## The maximum zone-centre phonon frequency without LO shift of crystals of three elements and the search for a specified value

This search examines 15 crystals of three elements for a maximum zone-centre phonon frequency without LO shift of 634 cm⁻¹, with a tolerance of 20 cm⁻¹. Each candidate is calculated individually with r2SCAN, using the unnamed code.

For each candidate, the mean nearest-neighbour distance is available from earlier calculations. The values are as follows.

\begin{tabular}{lrr}
\hline
candidate & structure & mean nearest-neighbour distance (Å) \\
\hline
CoSbO3 & P4mm & 1.9379 \\
BaRu2As2 & I4/mmm & 2.6310 \\
SrZrO2 & R3m & 2.1412 \\
LiAuF6 & R-3 & 1.9236 \\
LaY4N5 & R-3m & 2.4775 \\
Mg3SeS2 & P3m1 & 2.4742 \\
TiPb2O6 & C222 & 1.9076 \\
BaSrO2 & R-3m & 2.6490 \\
VCoSi & half-Heusler & 2.3300 \\
RbBiF6 & R-3 & 2.1242 \\
Ti2MoN3 & I4/mmm & 2.1092 \\
Zr2HfN3 & P-3m1 & 2.2661 \\
ScAsO4 & I-4 & 1.7227 \\
LaRu2As2 & I4/mmm & 2.6002 \\
AgIrW2 & Pmm2 & 2.7576 \\
\hline
\end{tabular}

Earlier results for crystals of three elements show that those with a larger mean nearest-neighbour distance mostly have a lower maximum zone-centre phonon frequency without LO shift. This guides the choice of candidates.

For RbBiF6, the first candidate, the maximum zone-centre phonon frequency without LO shift comes out as 553 cm⁻¹.

The value is below the target. A smaller mean nearest-neighbour distance is therefore sought, and CoSbO3 (1.9379 Å) is calculated next, giving 635 cm⁻¹.

Accordingly, this is the crystal sought, and the search is concluded.